We searched for the biaxial strain in the (001) plane that brought the in-plane stress of CaSn3Se2S2 (P4/mmm) to -1.5 GPa, within 0.3 GPa, using LDA calculations performed with CP2K. The grid of settings comprised -2, -1, +1 and +2 % only.

The search began at -2 %, where the value was -3.7 GPa. The result was too low. It is known that more stretching needs more tensile stress. The search therefore moved to +1 %, and this run gave 1.5 GPa. From the last two points, a linear estimate put the target at roughly -0.7 %. The closest setting, -1 %, was used next and gave -1.7 GPa. The result met the target of -1.5 GPa within the tolerance, so no further runs were made.